Which biaxial strain in the (111) plane gives CsCdF3 (cubic perovskite) the wanted static permittivity

We search for the biaxial strain in the (111) plane that brings the static permittivity of CsCdF3 (cubic perovskite) to 10.20, with a tolerance of 0.05. Each run uses PBE in VASP 6.6.1. The choice of settings is limited to 0, +1, +2 and +3 %.

The first run, at 0 %, gives 9.58.

The first result, taken at an end of the range, was too low. This leaves only one direction open. Running with +2 % gives 10.19. This meets the target of 10.20 within the tolerance, and the search stops.